## Screening crystals of four elements for a target density

Among 15 crystals of four elements, one with a density of 4.439 g/cm³, within 0.200 g/cm³, was sought. Candidates were calculated one after another with PET-OMat-S, using UPET 0.3.1. Below, the already known mean atomic mass is listed for every candidate.

```
candidate	structure	mean atomic mass (u)
Ga4SbAs2P	R3m	72.68
CoNi2AuSn4	P2/m	106.02
Zr2Hf3Ti2Si5	C2	79.51
Au4GePbP4	Amm2	119.16
Mn4Hg2SeS5	P3m1	71.68
Y2Sc4AlN7	R3m	34.48
BaCeO2F2	R3m	57.91
Nb3Mo3CN5	P4mm	54.05
Ca2SnPCl3	P4/mmm	48.03
MgTi2CoO6	R3	27.50
MgCd2Co3O6	Cm	43.49
Hf3VAlSi3	Pm	87.21
GaInCu2Te4	I-4	102.75
Cs2RbBiF6	Fm-3m	67.43
Ba2Zr2Ti3O12	R-3	41.72
```

Earlier results for crystals of four elements showed that those with a higher mean atomic mass mostly had a higher density, and this guided the choice of candidates.

The search began with Au4GePbP4, which gave 9.446 g/cm³. A candidate with a lower mean atomic mass was needed because the result was too high. Nb3Mo3CN5, with 54.05 u, gave 8.480 g/cm³. Since the value exceeded the target, the next candidate was MgTi2CoO6, with a lower mean atomic mass of 27.50 u. Its result was 4.325 g/cm³. This was the crystal sought, and the search ended after three runs.